## Finding a crystal with a wanted minimum direct gap among crystals of two elements

In this example, the question is which of 13 crystals of two elements has a minimum direct gap of 4.4 eV, within 0.2 eV. We calculate the minimum direct gap for one candidate at a time, using r2SCAN in the unnamed plane-wave code. As a preparation step, all crystal structures were relaxed with PBE. We already know the mean atomic mass of all candidates. It is listed below.

```
candidate,mean atomic mass (u)
MnS (NiAs type),43.5
HgSe (P3_221),139.8
Al2O3 (Pbcn),20.4
AlSb (zinc blende),74.4
Si3N4 (P6_3/m),20.0
FeF2 (rutile),31.3
Ta2O5 (Pmmn),63.1
CdS (wurtzite),72.2
Sc2O3 (Ia-3),27.6
Sn3N4 (P6_3/m),58.9
FeTe2 (Pnnm),103.7
MnF2 (rutile),31.0
Ga2O3 (R-3c),37.5
```

What do earlier results for crystals of two elements tell us? Mostly, a higher mean atomic mass goes together with a smaller minimum direct gap, and we will let this guide the choice.

To start, we calculate Sn3N4 and obtain 0.3 eV.

That falls short, so the next candidate is Si3N4, with a lower mean atomic mass of 20.0 u. Its result is 5.1 eV.

Next, we draw a straight line through the last two results. It meets the target near a mean atomic mass of 25.7 u, so we take Sc2O3, the closest remaining candidate at 27.6 u, and get 4.4 eV.

Here we have found the crystal we wanted, after three runs.